Among 8 crystals of two elements, one with a cohesive energy within 0.10 eV/atom of 5.44 eV/atom is sought. Calculations are performed with PBE+D3(BJ) in the unnamed code for a single candidate at a time.

The table below lists the volume per atom of the candidates, taken from earlier calculations.

```
candidate         volume per atom (Å³)
TiS2 (P-3m1)                     17.96
AlIr (CsCl type)                 13.30
HfO2 (Pca2_1)                    11.22
ZnS (P6_3mc)                     19.42
Ti3Al (P6_3/mmc)                 15.91
MgF2 (Pa-3)                      10.28
CoSi2 (fluorite)                 12.44
AlCl3 (C2/m)                     22.47
```

Since earlier results for crystals of two elements show a lower cohesive energy mostly where the volume per atom is larger, the candidates are chosen with this in view.

ZnS is calculated first. Its cohesive energy is 3.21 eV/atom.

The value is below the target. A smaller volume per atom is therefore sought, and AlIr (13.30 Å³) is calculated next, giving 6.89 eV/atom.

The last two results, joined by a straight line, point to a volume per atom of about 15.71 Å³. Calculation for the nearest remaining candidate, Ti3Al with 15.91 Å³, returns 5.66 eV/atom.

This is too high, so a crystal with a larger volume per atom is taken next. The choice is TiS2, with a volume per atom of 17.96 Å³, and it gives 5.48 eV/atom.

This result matches the target within the tolerance, so the crystal is the one being looked for. The search required four runs.